### Finding the share of Al replaced by Ga that gives Al2AsP (R3m) a chosen volume per atom

Using PBEsol in the unnamed plane-wave code, we look for the share of Al replaced by Ga that brings the volume per atom of Al2AsP (R3m) to 21.573 Å³, within 0.010 Å³. Only the settings 0, 16.7, 66.7, 83.3 and 100 % are available for runs.

The first run, at 66.7 %, gives 21.442 Å³. The value is too low, but one run alone does not tell us which way to move. A second run at 0 % gives 21.612 Å³. The linear estimate based on the last two results is about 15 %, so the next run is at 16.7 %, the nearest available setting. It gives 21.571 Å³. That is within the tolerance, and the search is complete.